We want to find, among 14 crystals of space group C2, a crystal whose longitudinal speed of sound is 5.859 km/s, allowing 0.200 km/s. The longitudinal speed of sound is calculated for one candidate after another with MACE-MPA-0 in MACE.

Before choosing, we list the volume per atom of each candidate, which earlier calculations have already provided.

```
candidate	volume per atom (Å³)
LaY2ScSi4O14	13.37
NaAl2Ag3B2S8	19.28
Na8TiSn3O12	12.34
Li4VSbO6	9.70
Na2AlGaSi4O12	10.69
Si3Se2O4	18.17
ZrNbSi2Ge2	16.34
Ga5Sb2AsN2	20.05
Lu2Y2S5O	22.51
Al2In4Sb3As3	30.41
AuSnAs	26.43
LuYSc2Ta4O16	11.84
AuPtSn6Bi2	26.58
Al2GaIn3As4P2	25.44
```

For crystals of space group C2, earlier results suggest that where the volume per atom is larger, the longitudinal speed of sound is mostly lower. That points us toward the next candidate.

The first candidate is AuSnAs, and its longitudinal speed of sound comes out as 2.614 km/s.

Too low. The next candidate, Na8TiSn3O12, has a smaller volume per atom of 12.34 Å³ and gives 5.869 km/s.

This crystal satisfies the requirement, and we can stop after two runs.